Here is a search problem. Which of these 11 crystals that contain titanium has a formation energy of -2.4301 eV/atom to within 0.0800 eV/atom? We answer it with VASP 6.6.1 at the r2SCAN level, one candidate after another. Earlier calculations give the mean nearest-neighbour distance for each candidate, as listed here.

```
candidate            mean nearest-neighbour distance (Å)
Ti3TaNb4Ru8 (P4mm)                                  2.67
Zr2TiTaSi4 (Pmm2)                                   2.62
TiTaPb2O6 (P4/mmm)                                  2.14
Hf3Ti2MoN6 (C2/m)                                   2.16
HfTiN2O (I4mm)                                      1.93
Ti2Mo2CN (Imm2)                                     2.03
Ti7NbS8 (P-6m2)                                     2.48
TiAu3Pt5 (Imm2)                                     2.75
TiGaNi (P-62m)                                      2.48
Y4HfTi2SnO14 (C2/m)                                 2.05
TiCoCu2Se4 (I-42m)                                  2.41
```

For crystals that contain titanium, earlier results show the mean nearest-neighbour distance and the formation energy mostly rising together, so a larger mean nearest-neighbour distance suggests a higher formation energy. That guides our choice.

As a first try we take Ti7NbS8. The calculated formation energy is -1.5975 eV/atom. Since the result exceeds the target, the next candidate has a smaller mean nearest-neighbour distance. This is Hf3Ti2MoN6 (2.16 Å), which gives -1.7109 eV/atom. That's above the target. Next is HfTiN2O, whose mean nearest-neighbour distance is smaller at 1.93 Å, and it gives -2.3527 eV/atom. So this crystal is the one we were looking for.